One candidate at a time, the change in volume per atom of 9 iodine-doped crystals that contain sulfur is calculated with PBE in GPAW until one comes to 3.24 %, within 0.07 %.

Candidates and their distance to the site's neighbours, from prior calculations:

| candidate | crystal structure | defect | mean distance to neighbours (Å) |
|---|---|---|---|
| TeS3 | Im-3m | I-doped, cell of 32 atoms | 2.964 |
| Pb2SeS | R-3m | I-doped, cell of 28 atoms | 3.349 |
| Cu3BiS3 | P2_12_12_1 | I-doped, cell of 28 atoms | 2.944 |
| CuBS2 | I-42d | I-doped, cell of 32 atoms | 2.445 |
| AlCuS2 | I-42d | I-doped, cell of 32 atoms | 3.007 |
| MgZn5S6 | P3m1 | I-doped, cell of 36 atoms | 2.862 |
| Cd6Te2SeS3 | P3m1 | I-doped, cell of 36 atoms | 3.075 |
| MgZn2SeS2 | P3m1 | I-doped, +1.5% biaxial strain in the (0001) plane, cell of 24 atoms | 2.848 |
| Pd2Te2SeS | Pm | I-doped, cell of 24 atoms | 2.795 |

Earlier results for iodine-doped crystals that contain sulfur show that those with a larger distance to the site's neighbours mostly have a smaller change in volume per atom. This guides the choice. The search starts with I-doped Pd2Te2SeS, which gives 3.44 %. Too high. The next choice is I-doped MgZn5S6, whose distance to the site's neighbours is larger at 2.862 Å. It yields 3.91 %. Against expectation, I-doped MgZn5S6 moved the result away from the target. The distance to the site's neighbours is a rough guide only. To bring the value down, I-doped Cd6Te2SeS3 is taken next, with a larger distance to the site's neighbours of 3.075 Å. It gives 1.39 %. The straight line through the last two results reaches the target at a distance to the site's neighbours of about 2.919 Å, and I-doped Cu3BiS3 (2.944 Å) is closest among those left. It gives 3.20 %. This is the crystal that was looked for, after four runs.